## Identification among crystals that contain cadmium of a crystal with a given band gap

The aim is to identify, among 12 crystals that contain cadmium, one whose band gap equals 1.23 eV within 0.09 eV. Each candidate is calculated separately in SIESTA using vdW-DF-cx.

For each candidate, the formation energy is available from earlier work and appears in the table below.

```
candidate,formation energy (eV/atom)
BaCdAsF (P4/nmm),-2.039
BeCdSeS (P3m1),-0.633
RbCdSb (P4/nmm),-0.455
ZnCdBi4 (F222),0.181
Mg3Zn2CdS6 (Pm),-1.184
CdSiAs2 (I-42d),-0.081
CdSnPbH2 (P3m1),0.244
Mg2ZnCdS4 (Cm),-1.148
CsCdSb (P4/nmm),-0.522
Sc4ZnCdO8 (F-43m),-3.135
Mg5CdSe6 (P3m1),-1.174
ZnCd3O4 (Pmm2),-1.194
```

For crystals that contain cadmium, previous results show a tendency for the band gap to be smaller where the formation energy is higher. This is used to guide the search.

The initial calculation, for ZnCd3O4, returns 0.00 eV.

Too low. The search turns to BaCdAsF, whose formation energy of -2.039 eV/atom is lower, and finds 1.02 eV.

With the value too low, Sc4ZnCdO8 is chosen next for its lower formation energy of -3.135 eV/atom. The calculation returns 3.08 eV.

After three runs, the search is closed without a result. The rule used to select candidates, taken together with the values already computed, places the required formation energy between -3.135 eV/atom and -2.039 eV/atom. No untried candidate lies in this range. Of the crystals examined, BaCdAsF came nearest, with 1.02 eV.